The electron affinity of 12 films that contain tin is calculated one by one with WC in GPAW until one comes to 3.043 eV within 0.100 eV. The crystal structures were relaxed beforehand with PBEsol.

The table lists the band gap of every candidate, taken from earlier calculations.

| candidate | crystal structure | film | band gap (eV) |
|---|---|---|---|
| SnO2(001) | rutile | 8.0 Å | 0.576 |
| GeSnO4(010) | Cmmm | 9.8 Å | 0.846 |
| Sn2Pb3Te3Se2(010) | Imm2 | 12.5 Å | 0.529 |
| Ba2SnO4(001) | – | 13 Å, Ba at the surface | 2.513 |
| BaSnPbO4(001) | – | 13 Å, Pb at the surface | 2.332 |
| Si2Sn(100) | I4_1/amd | 4.1 Å, H-capped | 1.248 |
| Sn2PbSe3(001) | – | 9 Å, Sn at the surface | 0.233 |
| Si5Sn(010) | Imm2 | 11.9 Å, H-capped | 0.592 |
| SnPbTe2(11-20) | R-3m | 4.5 Å | 0.915 |
| SnGeSiC(11-20) | P3m1 | 7.4 Å | 0.261 |
| Zr3Sn2O10(110) | – | 7 Å, Sn at the surface | 2.615 |
| SnS(010) | Pnma | 4.0 Å | 1.203 |

In earlier results for films that contain tin, those whose band gap is larger mostly have a smaller electron affinity. The selection follows this rule, restricted to films that contain tin. The first candidate is Ba2SnO4(001), with an electron affinity of 1.263 eV. Too low: the search moves to a smaller band gap, choosing Si2Sn(100) (1.248 eV). The result is 3.465 eV. The result exceeds the target. Next is BaSnPbO4(001), whose band gap is larger at 2.332 eV, and it gives 2.852 eV. The search did not find the wanted crystal. Its band gap should fall between 1.248 eV and 2.332 eV, going by the rule followed and the results from three runs. No candidate left untried lies in that interval. The closest result was for BaSnPbO4(001), with 2.852 eV.